Screening of crystals of three elements for a target mean nearest-neighbour distance

A mean nearest-neighbour distance of 2.0178 Å, within 0.0300 Å, is the target for a search among 13 crystals of three elements. The calculations use optB88-vdW in SIESTA, one candidate after another.

For each candidate, the mean atomic mass is already available:

| candidate | structure | mean atomic mass (u) |
|---|---|---|
| WMoTe4 | Cc | 131.70 |
| TiSnO4 | I-4m2 | 38.43 |
| TiNbO4 | Cmmm | 34.13 |
| ScAlO3 | R32 | 23.99 |
| ZrHfS4 | P2/m | 66.33 |
| VCrNi8 | P4/m | 57.25 |
| MgCN2 | R-3m | 16.08 |
| Ni2AgSn | Heusler | 85.99 |
| Ti2Br3Cl3 | Pm | 55.22 |
| TiPdSi2 | P2_1/m | 52.61 |
| VCoSi2 | Pmmm | 41.51 |
| GeSb2Se4 | R3m | 90.29 |
| GaInSb2 | P-4m2 | 107.02 |

Among crystals of three elements, a higher mean atomic mass has mostly gone with a larger mean nearest-neighbour distance in earlier results, and the search uses this as a guide.

For the first candidate, ScAlO3, the mean nearest-neighbour distance comes out as 1.9732 Å.

Too low, so the search moves to a higher mean atomic mass. The choice is TiNbO4, with 34.13 u, which gives 1.9977 Å.

This crystal meets the target of 2.0178 Å within the tolerance and is the one that was looked for.